The task is to find one of 9 crystals of space group P3m1 that contain germanium whose band gap is 0.9 eV, within 0.1 eV. The band gap is obtained from calculations with LAK in VASP 6.6.1, made for a single candidate at a time. All structures had first been relaxed with PBE, and the present calculations were carried out on these relaxed structures.

Each candidate's mean atomic mass is known beforehand, as the following table shows.

```
candidate  mean atomic mass (u)
SiGe3                        61
CaGaGeH                      46
CdGeBiN                     102
Si2Ge3Sn7                    92
SiGe                         50
Ge5C3                        50
Mg4GeSnO8                    30
Si3Ge2C5                     29
SiGe2Pb                      95
```

Earlier results for crystals of space group P3m1 that contain germanium show that those with a higher mean atomic mass mostly have a smaller band gap. This guides the choice among the candidates.

1. The first candidate is Ge5C3, whose band gap comes out as 0.0 eV.
2. Since the result falls short of the target, we turn to a lower mean atomic mass and take Si3Ge2C5, with 29 u, which gives 2.6 eV.
3. Joining the last two results by a straight line suggests a mean atomic mass of about 43 u for the target. Among the crystals not yet calculated, CaGaGeH, with 46 u, lies nearest, and its result is 0.9 eV.

The value lies within the tolerance, so this is the crystal the search was meant to find.